The question was at which biaxial strain in the (001) plane the mean nearest-neighbour distance of InFeCo2 (Heusler) came to 2.572 Å, within 0.001 Å. This was answered by PBEsol calculations in Quantum ESPRESSO. Only the settings -1.5, 0, +1.5 and +3 % were available for runs.

The series began at −1.5 %, with a result of 2.544 Å.
Since the value was too low and stretching a crystal usually moves its atoms apart, the setting was moved to +1.5 %. That run gave 2.560 Å.
From a straight line through the last two points, the target lay at about +3.8 %. At +3 %, the nearest available setting, the result was 2.572 Å.
The search ended here, since the result was inside the tolerance. Total: three runs.